## Target density of states near the Fermi level among crystals that contain iron

Goal: a density of states near the Fermi level of 0.24 states/eV per atom, within 0.03 states/eV per atom, among 9 crystals that contain iron. One candidate per run, calculated with PBEsol in GPAW 26.7.0. The mean atomic mass is available for all candidates beforehand:

```
candidate   structure  mean atomic mass (u)
Fe2Co3           C2/m                    58
Ca2FeCl2O2     I4/mmm                    34
Fe3Si           Fm-3m                    49
Fe3Pt2Re3        Amm2                   140
YFe2Ge2        I4/mmm                    69
Mn3Fe4           R-3m                    55
MnFe2NiB4          Pm                    34
CaFe2GeO6       Fm-3m                    32
Fe2NiPt5       I4/mmm                   143
```

Within crystals that contain iron, candidates with a higher mean atomic mass have mostly shown a higher density of states near the Fermi level in earlier results, which directs the selection.

First, Fe3Pt2Re3 is calculated. Its density of states near the Fermi level is 0.81 states/eV per atom.

Next, with a lower mean atomic mass: YFe2Ge2 (69 u), giving 0.96 states/eV per atom.

For YFe2Ge2, the result moved the wrong way despite its mean atomic mass, so the rule of thumb is not exact. The search goes on. Since the value is too high, the next candidate is CaFe2GeO6, whose mean atomic mass is lower (32 u). Result: 0.24 states/eV per atom.

This crystal is the match, found after three runs.